## Search among crystals that contain tin for a target Young's modulus

Among 12 crystals that contain tin, a Young's modulus of 189.0 GPa, within 6.0 GPa, is sought. Each candidate is calculated in turn with MACE-MPA-0 in MACE. The table gives the volume per atom of every candidate from earlier calculations.

```
candidate    structure  volume per atom (Å³)
TiSn3Te4S4        C2/m                 28.46
Cu2HgSnSe3S         Cm                 24.59
HfGe2SnO8          I-4                 10.64
ZnCdSn4O10        Amm2                 14.10
Sn4TeSe2S5          Cm                 26.28
Si3Sn             R-3m                 23.83
Si18GeSn            Cm                 21.26
Sn3Te2S         I4/mmm                 30.21
RbKSnI6             Pc                 45.58
KBaNaSnO4          P-1                 17.45
SrHf2SnO6         Pmm2                 14.49
SiGe7Sn2            Cm                 25.07
```

Earlier results for crystals that contain tin show that a larger volume per atom mostly goes with a lower Young's modulus. This guides the choice of candidates.

For RbKSnI6, the first candidate, the Young's modulus is 5.9 GPa. The result lies below the target, so SrHf2SnO6 is tried next, as its volume per atom is smaller (14.49 Å³). It gives 169.1 GPa. Drawing a straight line through the two most recent results points to a volume per atom of roughly 10.70 Å³. Among the candidates left, HfGe2SnO8 lies closest, at 10.64 Å³, and its calculation returned 192.0 GPa. This is within the tolerance, and the search stops at this crystal after three runs.